This record follows a search through 13 crystals of two elements for a band gap of 5.147 eV, within 0.200 eV. Each candidate is calculated in turn with HSE06, using VASP 6.6.1. For each candidate, the mean nearest-neighbour distance from earlier calculations is as follows.

```
candidate,structure,mean nearest-neighbour distance (Å)
MgP4,P2_1/c,2.2609
CdO,wurtzite,2.2014
SrPb2,CdI2 type,3.1854
Be2Ge,antifluorite,2.3193
NiSi2,fluorite,2.3299
MgTe,zinc blende,2.7966
AuSn,CsCl type,3.0501
InO,I4/mmm,2.1935
MgS,R3m,2.4489
ZrO2,P4_2/nmc,2.0726
CdTe,wurtzite,2.8408
PdTe,NiAs type,2.7908
CdAg3,Cu3Au type,2.9637
```

We rely on a trend seen in earlier results for crystals of two elements. Those with a larger mean nearest-neighbour distance mostly have a smaller band gap.

Starting with SrPb2, we obtain 0.000 eV. Too low. Moving to a smaller mean nearest-neighbour distance, the search takes MgP4, at 2.2609 Å, which returns 1.209 eV. The value lies below the target. The next candidate, ZrO2 (P4_2/nmc), has a smaller mean nearest-neighbour distance of 2.0726 Å and yields 5.755 eV. Drawing a straight line through the last two results, we expect the target near a mean nearest-neighbour distance of 2.0978 Å. InO, with 2.1935 Å, is the nearest remaining candidate and gives 1.617 eV. No candidate was found. Going by the results collected and the rule used to choose candidates, a crystal that meets the target would have a mean nearest-neighbour distance between 2.0726 Å and 2.1935 Å. None of the candidates still untried falls there. The best result, 5.755 eV, belongs to ZrO2 (P4_2/nmc).